Searching crystals that contain gallium for a chosen Young's modulus

Which of 10 crystals that contain gallium gives a Young's modulus of 74.4 GPa? We accept results within 3.0 GPa. Calculations use SevenNet-0+D3(BJ) in SevenNet 0.13.0, one candidate at a time.

We already have formation energies for all candidates from earlier calculations. They are listed below.

| candidate | formation energy (eV/atom) |
|---|---|
| Ca3Ga2Cl2O5 (I4/mmm) | -2.510 |
| Ga2O3 (R-3c) | -1.940 |
| Ga8Te3Se3S2 (Cm) | -0.504 |
| GaTlBi2O6 (P-6m2) | -1.273 |
| Al2Ga2InP5 (Imm2) | -0.426 |
| GaIn3Se3S (P3m1) | -0.529 |
| Al2GaInSe6 (R3) | -0.600 |
| Ga3InSe2S2 (Pm) | -0.619 |
| GaInBi2O6 (P-6m2) | -1.512 |
| Ga8Se7S (P3m1) | -0.593 |

We pick candidates using earlier results for crystals that contain gallium. In that group, a higher formation energy mostly means a lower Young's modulus.

1. We start with Ca3Ga2Cl2O5. The result is 97.6 GPa.
2. The result is above the target. The next candidate should have a higher formation energy. We take Ga2O3, whose formation energy is -1.940 eV/atom, and get 215.5 GPa.
3. Ga2O3 went the wrong way. The formation energy alone does not decide the outcome. Since the value is too high, we look for a higher formation energy. Al2Ga2InP5 has -0.426 eV/atom. It gives 75.3 GPa.

This crystal meets the target of 74.4 GPa within the tolerance. We stop here, after three runs.